At what strain along [0001] under uniaxial stress does the minimum direct gap of KZnAs (P6_3/mmc) reach 0.42 eV, to within 0.01 eV? We answer this with calculations using PW91 in FLEUR. Before these calculations, the structures were relaxed with PBEsol, a different method. Only the settings 0, +1.2, +2.4 and +3.6 % are open to calculation, so the search proceeds over this list alone.

At +3.6 %, the starting point, the result is 0.34 eV. With the first setting taken from one end of the range, the value it gives is too low, and so the search can only continue in one direction. Moving on to +2.4 %, we obtain 0.38 eV.

A straight line through the last two runs reaches the target at about +1.2 %. The nearest available setting is +1.2 %, and it gives 0.42 eV. Since this is close enough to the target of 0.42 eV, no further runs are needed.